A search over films that contain aluminium for a target electron affinity

The goal is an electron affinity of 2.427 eV, within 0.040 eV. The candidates are 12 films that contain aluminium. We compute them one by one using HSE06@PBE in GPAW 26.7.0. Before these calculations, the crystal structures had been relaxed. The method for that was PBE.

The table below lists the band gap for each candidate. These values come from earlier calculations.

```
candidate,crystal structure,film,band gap (eV)
AlInO3(010),Cc,12.3 Å,3.7
Ga3AlN4(11-20),P3m1,6.4 Å,3.2
Al3AsP2(010),Imm2,17.8 Å,1.7
Al2GaInP4(010),Cm,7.9 Å,2.1
Al2GaSb2As(11-20),P3m1,4.3 Å,2.1
GaAlSb2(11-20),R3m,6.6 Å,0.6
Al2InP3(010),Imm2,12.0 Å,1.8
Al3GaAs3P(010),Cm,8.0 Å,1.9
Al4N3F3(100),C2,4.1 Å,1.6
KAlF4(100),I-4m2,14.6 Å,8.4
AlGaInAs3(010),Cm,6.2 Å,1.1
AlGaSbAs(11-20),R3m,6.3 Å,0.7
```

Here is a rule of thumb for films that contain aluminium. When the band gap is larger, the electron affinity is mostly smaller. Earlier results support this, and we use it to choose.

We calculate Al2GaInP4(010) first and get 3.853 eV.

The value is above the target. Next comes a crystal with a larger band gap: KAlF4(100), at 8.4 eV. Its result is 2.403 eV.

This is close enough to 2.427 eV. So this crystal is the one we wanted.